The aim is to find the biaxial strain in the (0001) plane at which ZnBeTeSe (P3m1) has a c-axis lattice thermal conductivity at 300 K of 18.50 W/(m K), to within 0.20 W/(m K). Calculations were carried out with PBEsol in VASP 6.6.1. Calculations are available only at -1.5, -0.75, 0, +0.75 and +1.5 %.

A first calculation at +1.5 % gives a value of 15.30 W/(m K). The value from the first run, taken at an end of the range, was too low. Since the search cannot go further in that direction, it proceeds to 0 %, where the value is 17.28 W/(m K).

A straight line through the last two runs reaches the target at about −0.92 %. The nearest available setting, −0.75 %, gives 18.40 W/(m K). This result is close enough to the target, within the stated tolerance, and the search ends at this point.